Sought among 9 crystals of space group P2/m: a Debye temperature of 540 K, within 20 K. Candidates are calculated one at a time with PET-MAD-S 1.6 in UPET. The mean nearest-neighbour distance of the candidates, from earlier calculations:

| candidate | mean nearest-neighbour distance (Å) |
|---|---|
| ZrHfRu2N4 | 2.191 |
| Na2LiSc3S6 | 2.552 |
| MgAlSe2I | 2.602 |
| TiCrRu2O8 | 1.910 |
| VW2MoSi8 | 2.552 |
| CuAu3Sn4 | 2.743 |
| TiRu2WO8 | 1.941 |
| ZrHfTiN3 | 2.209 |
| ScInN2 | 2.264 |

Earlier results for crystals of space group P2/m show that a larger mean nearest-neighbour distance mostly goes with a lower Debye temperature. This guides the choice of candidates.

Candidate 1 is ScInN2, with a Debye temperature of 612 K. The result is too high, which points to a larger mean nearest-neighbour distance. The next candidate is therefore Na2LiSc3S6, with a mean nearest-neighbour distance of 2.552 Å, and it gives 537 K. Close enough to 540 K, so this is the crystal sought.